# Finding the pressure that sets the maximum zone-centre phonon frequency without LO shift of TiPbSO2 (P4/mmm)

The target is a maximum zone-centre phonon frequency without LO shift of 388 cm⁻¹ for TiPbSO2 (P4/mmm), within 2 cm⁻¹. The setting to vary is the pressure. Each run uses PET-OMat-S in UPET. The available settings are 0, 2.5, 5 and 7.5 GPa, and no others.

First run: 5 GPa. Result: 398 cm⁻¹.
The value is above the target. The direction is not yet known. A second run at 0 GPa gives 380 cm⁻¹.
A linear estimate from the last two runs gives about 2.2 GPa. The closest setting we can use is 2.5 GPa. The result is 388 cm⁻¹.
This is within the tolerance. The search ends.